The question is at which biaxial strain in the (010) plane the volume per atom of SiO2 (C2/c) reaches 16.40 Å³, within 0.06 Å³. We answer it with AM05 calculations in VASP. Any run has to use one of -1.6, -0.8, 0, +0.8 and +1.6 %. Settings in between are not available.

Starting from -1.6 %, we obtain 15.16 Å³. We are too low at the moment. We know that stretching a crystal usually gives it more volume. That points to -0.8 %, which gives 15.47 Å³. Drawing a line through the last two points puts the target near +1.60 %. We take +1.6 %, the closest option, and get 16.43 Å³. The result matches 16.40 Å³ within the tolerance, which ends the search after three runs.